Sought is the strain along [100] under uniaxial stress that brings the density of Nb6AsP5 (C2) to 6.64 g/cm³, to within 0.01 g/cm³, as calculated with PBE in VASP. The setting must be one of 0, +1, +2 and +3 %, as no other runs are possible.

To begin, 0 % is tried, giving 6.70 g/cm³. The value so far is too high. Since stretching a crystal usually lowers its density, the next setting is +2 %, which gives 6.64 g/cm³. The search therefore ends here, after two runs, with a result close enough to 6.64 g/cm³.